The task is to find out at which biaxial strain in the (0001) plane the minimum direct gap of Ba2LaSbO6 (R-3) equals 4.095 eV, within 0.007 eV, using calculations with PBEsol in Quantum ESPRESSO. We can only run the calculations at the following settings: -1.5, -1, -0.5 and 0 %. Values in between are not available.

For a start, we try 0 %, which gives 4.047 eV. Here is what we know so far: the first run used the end of the range, and its value is too low. The remaining settings all lie on one side of it. Trying -1 % next, we get 4.141 eV. A linear estimate based on the last two runs points to about -0.51 %. At -0.5 %, the nearest available setting, the result is 4.094 eV. Good, that lies within the tolerance of the target value. The search ends here.